From a set of 10 crystals that contain boron, a crystal with a band gap of 2.2 eV, within 0.2 eV, is to be found by successive PW91 calculations with SIESTA 5.4.2.

Known values of the mean atomic mass are given for all candidates in the following table.

\begin{tabular}{lrr}
\hline
candidate & structure & mean atomic mass (u) \\
\hline
Ni3B & R-3c & 47 \\
HfB2 & P6/mmm & 67 \\
AlBN2 & Cm & 16 \\
BP & wurtzite & 21 \\
BN & wurtzite & 12 \\
BC2N & P222\_1 & 12 \\
AlGaB2N4 & Cm & 22 \\
ScGa2B3N6 & P3m1 & 25 \\
Sc3SnB & Pm-3m & 53 \\
ReB2 & P6\_3/mmc & 69 \\
\hline
\end{tabular}

Earlier results for crystals that contain boron show that a higher mean atomic mass mostly goes with a smaller band gap, and this trend is used to guide the choice of candidates.

HfB2 is calculated first and gives 0.0 eV.

As the result is too low, Sc3SnB is calculated next, its mean atomic mass of 53 u being lower. It yields 0.0 eV.

The result lies below the target, and the next candidate is therefore ScGa2B3N6, whose mean atomic mass is lower at 25 u. A value of 1.4 eV is obtained.

A lower mean atomic mass is sought next because the value is too low, and AlBN2, with a mean atomic mass of 16 u, gives 2.3 eV.

This result is within the tolerance, so this crystal was identified as the one sought.